### Screening crystals that contain boron for a target elastic constant C11

The task is to find which of 12 crystals that contain boron has an elastic constant C11 of 267.65 GPa, within 10.00 GPa. The elastic constant C11 is calculated for one candidate at a time with PET-MAD-S 1.6 in UPET. Earlier calculations give the following values of formation energy for the candidates.

```json
[
  {"candidate": "BN (zinc blende)", "formation energy (eV/atom)": -1.3627},
  {"candidate": "AlB4As2P3 (R3m)", "formation energy (eV/atom)": -0.2324},
  {"candidate": "GaB4As2N3 (R3m)", "formation energy (eV/atom)": -0.1210},
  {"candidate": "Al2GaBSb4 (P3m1)", "formation energy (eV/atom)": 0.0270},
  {"candidate": "B2PN (P-4m2)", "formation energy (eV/atom)": -0.3414},
  {"candidate": "MgTiB4 (P6/mmm)", "formation energy (eV/atom)": -0.6481},
  {"candidate": "GaAg2BS4 (I-4)", "formation energy (eV/atom)": -0.5128},
  {"candidate": "BAs (zinc blende)", "formation energy (eV/atom)": -0.0984},
  {"candidate": "YB2C2 (P4/mbm)", "formation energy (eV/atom)": -0.5907},
  {"candidate": "Ga2InB3N6 (P3m1)", "formation energy (eV/atom)": -0.3487},
  {"candidate": "SnPbB12 (P4/mmm)", "formation energy (eV/atom)": 0.1376},
  {"candidate": "AlBSbP (P3m1)", "formation energy (eV/atom)": -0.1521}
]
```

Among crystals that contain boron, a higher formation energy has in earlier results mostly gone with a lower elastic constant C11, and the choice is made accordingly.

Al2GaBSb4 is calculated first. Its elastic constant C11 is 100.48 GPa. The result is too low. The next candidate therefore has a lower formation energy: Ga2InB3N6, at -0.3487 eV/atom, which gives 274.48 GPa. This lies within the tolerance, which identifies this crystal as the one sought.